## Screening crystals of space group P6_3mc by maximum zone-centre phonon frequency without LO shift

We search 14 crystals of space group P6_3mc for one with a maximum zone-centre phonon frequency without LO shift of 717.9 cm⁻¹ within 20.0 cm⁻¹, calculating the maximum zone-centre phonon frequency without LO shift with LDA in GPAW 26.7.0 for one candidate at a time.

For each candidate, the volume per atom is known from earlier calculations and appears in the table below.

```
candidate  volume per atom (Å³)
GaInSeS                  24.230
KSnP                     27.538
Ga2TeSe                  26.213
NaCdP                    23.866
KSnBi                    35.695
NaSnAs                   25.789
ZnS                      18.447
HgS                      24.688
GaInSe2                  25.633
HfSiC2                   12.699
TiSiC2                   11.315
NbSiC2                   11.866
TaGeC2                   12.847
TaSiC2                   11.924
```

Among crystals of space group P6_3mc, a larger volume per atom mostly goes with a lower maximum zone-centre phonon frequency without LO shift in earlier results. We use this trend to choose the next candidate.

For TaGeC2, the first candidate, we obtain a maximum zone-centre phonon frequency without LO shift of 657.0 cm⁻¹. Since the result is too low, the next candidate has a smaller volume per atom. For TiSiC2 (11.315 Å³), we obtain 803.8 cm⁻¹. The straight line through the last two results meets the target at a volume per atom of about 12.211 Å³, so TaSiC2, with 11.924 Å³, comes next. It gives 724.1 cm⁻¹. With this result, the search finds the crystal that matches the target of 717.9 cm⁻¹.